For HfPtTe2S2 (Pm), the biaxial strain in the (001) plane giving an in-plane stress of -0.939 GPa within 0.200 GPa is located with rev-vdW-DF2 calculations in VASP 6.6.1. The accessible settings are limited to -2, -1, +1 and +2 %.

Starting at +1 %, the result is 0.737 GPa.

The value so far is too high. Since more stretching needs more tensile stress, the next setting is -1 %, which gives -0.875 GPa.

The result matches the target of -0.939 GPa within tolerance, and no further runs are needed.